Looking among crystals that contain germanium for a given band gap

The question is which of 14 crystals that contain germanium has a band gap of 2.47 eV, within 0.20 eV. We calculate the band gap one candidate at a time, with PBEsol+D3 in SIESTA. The geometry of each crystal comes from an earlier relaxation with PBE.

The mean atomic mass is already known for each candidate, as listed below.

| candidate | mean atomic mass (u) |
|---|---|
| SiGeO4 (Cc) | 27.5 |
| MgZnGeO4 (I2_12_12_1) | 32.3 |
| Mg2GeSnN4 (Pc) | 37.0 |
| Si2GeSn3N8 (Pm) | 42.6 |
| SiGeN2O (Cm) | 28.9 |
| Si3Ge3N8 (R3) | 29.6 |
| GeO2 (P3_121) | 34.9 |
| Si3Ge2O10 (C2) | 26.0 |
| SiGeSN2 (Cm) | 32.2 |
| GeSnO4 (I4_1/a) | 42.6 |
| SrCdGeTe4 (P-42m) | 111.9 |
| Si2GeO6 (C2) | 25.0 |
| Si3GeSn2N8 (C2) | 36.2 |
| Si2Ge2SN4O (Cm) | 30.6 |

Among crystals that contain germanium, a higher mean atomic mass has mostly gone with a smaller band gap in earlier results. We use this to decide which candidate to try.

The first candidate is Si3Ge2O10, and its band gap comes out as 4.57 eV. That is too high, so we turn to a crystal with a higher mean atomic mass: Si2GeSn3N8, whose mean atomic mass is 42.6 u. It gives 1.05 eV. A straight line through the last two results puts the target at a mean atomic mass of about 35.9 u. Of the remaining candidates, Si3GeSn2N8 comes nearest (36.2 u), and it gives 1.70 eV. The straight line through the two most recent results meets the target at a mean atomic mass near 28.6 u. So SiGeN2O is next, at 28.9 u, and it gives 3.35 eV. From a linear estimate based on the last two results, the target lies at a mean atomic mass of about 32.8 u. The nearest remaining candidate, MgZnGeO4 with 32.3 u, gives 2.36 eV. The search is complete after five runs, since this crystal meets the requirement.